The aim is to find the strain along [001] under uniaxial stress at which Li2CdSiS4 (I-4) has a minimum direct gap of 4.330 eV, within 0.004 eV. Method: HSE06@PBE in GPAW. The structures used here are PBE relaxations. The search is limited to -3, -2, -1 and 0 %, as runs at other settings are not possible.

First run: −3 %, result 4.346 eV. Starting at the extreme setting left a value that is too high. Every remaining setting lies on one side. The next run uses −2 % and gives 4.329 eV. This meets the target of 4.330 eV within the tolerance, and the search ends after two runs. By interpolation, 4.330 eV itself corresponds to about −2.06 %.